# Screening of films with (11-20) faces for a wanted ionisation energy

Among 12 films with (11-20) faces, one with an ionisation energy of 5.4 eV, within 0.1 eV, is sought. The ionisation energy is calculated for one candidate after another with PBEsol+D3(BJ) in GPAW. All calculations were performed on structures relaxed with PBE.

Earlier calculations give the following values of the band gap for the candidates.

```
candidate,crystal structure,film,band gap (eV)
CdHgTeS(11-20),P3m1,8.9 Å,1.066
Ga2InSb2As(11-20),P3m1,8.8 Å,0.740
AlBAs2(11-20),R3m,13.0 Å,0.210
Cd2SeS(11-20),P3m1,8.6 Å,1.612
HgZnTe2(11-20),R3m,11.3 Å,0.827
GaP(11-20),wurtzite,11.6 Å,1.510
Sb(11-20),R-3m,6.6 Å,0.331
AlH3(11-20),R-3c,6.7 Å,2.126
HgGeAsN(11-20),P3m1,7.7 Å,0.964
CdSe(11-20),NiAs type,10.2 Å,0.680
Cd3TeSeS(11-20),P3m1,8.8 Å,1.289
ZnSiN2(11-20),R3m,9.2 Å,1.123
```

Earlier results for films with (11-20) faces show that a larger band gap mostly goes with a higher ionisation energy. This is used to guide the choice. An ionisation energy of 6.4 eV is obtained for the first candidate, AlH3(11-20). Too high a value is obtained, so the search moves to a smaller band gap. For ZnSiN2(11-20), with 1.123 eV, the result is 5.5 eV. The target is met by this crystal, so no further candidates are examined.